The question: which of 10 crystals of the CsCl type has a longitudinal speed of sound of 3.9 km/s, within 0.2 km/s? The longitudinal speed of sound is calculated with r2SCAN in VASP 6.6.1, for one candidate at a time. Each candidate's volume per atom is already known from earlier work. Here they are.

| candidate | volume per atom (Å³) |
|---|---|
| HfCo | 15.8 |
| LaCd | 30.3 |
| ScRu | 16.4 |
| AlRu | 13.3 |
| AlNi | 11.7 |
| CsCl | 35.5 |
| ScCu | 17.0 |
| PdSi | 14.0 |
| RbAu | 34.4 |
| RuGe | 13.7 |

Among crystals of the CsCl type, a larger volume per atom mostly goes with a lower longitudinal speed of sound. We use this to choose the next candidate.

The first candidate is CsCl. Its longitudinal speed of sound comes out at 2.9 km/s. A smaller volume per atom should bring the value up. So we try LaCd, at 30.3 Å³. The result is 3.2 km/s. Drawing a straight line through the last two results suggests a volume per atom of about 18.2 Å³. Next is ScCu, which comes nearest with 17.0 Å³. It returns 5.4 km/s. The search ends here without a match. The results so far and the rule behind the search suggest that the wanted crystal should have a volume per atom between 17.0 Å³ and 30.3 Å³. None of the untried candidates falls in that range. The closest result was that of LaCd, at 3.2 km/s.